Candidates from crystals of space group P4/mmm with a prescribed maximum zone-centre phonon frequency without LO shift

We sought, among 12 crystals of space group P4/mmm, a crystal with a maximum zone-centre phonon frequency without LO shift of 166.0 cm⁻¹, within 10.0 cm⁻¹. The maximum zone-centre phonon frequency without LO shift was calculated for one candidate at a time with HSE06 in the unnamed code. The volume per atom of each candidate, as known from earlier calculations, is listed in the table below.

```
candidate  volume per atom (Å³)
AuPd2Sn                  16.888
NbAl5Co4                 12.144
In2Cu                    21.718
TiAl5Cu                  15.796
AlCu2Mo                  13.165
BaNaNb2O6                12.915
V5Mo3                    13.799
Al4GaIr5                 13.396
CdPbS2                   23.525
NbMoSi4                  13.857
TaMo7                    15.680
In4CoPd                  20.551
```

The choice of the next candidate draws on earlier results for crystals of space group P4/mmm, in which a larger volume per atom was mostly accompanied by a lower maximum zone-centre phonon frequency without LO shift.

The first calculation, for TiAl5Cu, yields a maximum zone-centre phonon frequency without LO shift of 344.2 cm⁻¹. Being above the target, this result points to a larger volume per atom. In4CoPd, with 20.551 Å³, was therefore calculated next and gives 192.4 cm⁻¹. From the last two results, a linear estimate gives a volume per atom of approximately 21.378 Å³. Among the candidates not yet calculated, In2Cu (21.718 Å³) is nearest, and its value is 173.3 cm⁻¹. This crystal meets the requirement, and no further candidates were examined.